# Search for the biaxial strain in the (001) plane at which Cd3Pb2SeS4 (Imm2) reaches a target volume per atom

Sought: the biaxial strain in the (001) plane at which Cd3Pb2SeS4 (Imm2) has a volume per atom of 28.909 Å³, within 0.020 Å³. Calculated with PBEsol in VASP 6.6.1. Runs are possible only at the following settings: -0.75, 0, +0.75 and +1.5 %.

The search starts at 0 %, with a result of 29.036 Å³.

The current value is too high. It is known that stretching a crystal usually gives it more volume. The next setting is therefore −0.75 %, giving 28.901 Å³.

That is close enough to the target, so the search stops here.

Exactly 28.909 Å³ lies at about −0.706 %, by interpolation between runs.